### Selection from films with (100) faces on the basis of ionisation energy

The task is to find which of 15 films with (100) faces has an ionisation energy of 5.24 eV, to within 0.10 eV. The ionisation energy is calculated for one candidate at a time with PBEsol in the unnamed code. Values of band gap from earlier calculations are available for all candidates and are given here.

```
candidate        crystal structure             film  band gap (eV)
Ag3PSe4(100)                Pmn2_1            7.8 Å            1.4
Mg2SiSnN4(100)                 I-4            4.7 Å            0.9
TiO2(100)                 P4_2/mnm            9.2 Å            2.4
SiGe2Sn(100)                Pmn2_1  6.2 Å, H-capped            1.3
Cd5Te3Se2(100)               I-4m2            9.0 Å            1.2
CdAg2SiS4(100)               I-42m           11.0 Å            1.2
GaCuO2(100)                 Pna2_1            8.0 Å            0.4
Ag2SiSe3(100)               Cmc2_1            6.0 Å            1.5
Al3Ga2Sb5(100)                  C2           14.6 Å            0.4
K2Na3Cl5(100)               I4/mmm            4.2 Å            4.6
AlGa2In3P6(100)                 C2            6.0 Å            0.7
In2BAs3(100)                  Imm2            3.9 Å            1.2
HgSO4(100)                  Pmn2_1            6.6 Å            1.8
MgSb2O6(100)              P4_2/mnm            4.7 Å            1.8
Al5As2P3(100)                 Imm2            3.9 Å            2.1
```

In films with (100) faces, earlier calculations show the ionisation energy tending to be higher when the band gap is larger. Candidates are chosen with this in mind.

Starting with HgSO4(100), the ionisation energy comes out at 7.51 eV. Since the value is too high, the search moves to a smaller band gap and takes GaCuO2(100) (0.4 eV), which yields 5.25 eV. The result lies within tolerance of the target of 5.24 eV, so the search closes with this crystal.